This study seeks the biaxial strain in the (110) plane that brings the mean nearest-neighbour distance of C (diamond) to 1.538 Å, within 0.002 Å, by means of PBEsol calculations with the unnamed code. Calculations could be carried out only at -3, -1.5, 0, +1.5 and +3 %.

A first calculation is made at −1.5 %, giving 1.517 Å. The value obtained so far is too low. Since stretching a crystal usually moves its atoms apart, the next run used 0 %, which gave 1.539 Å.

With this result inside the tolerance, the search is complete after two runs in total. The interpolated setting for exactly 1.538 Å is approximately −0.07 %.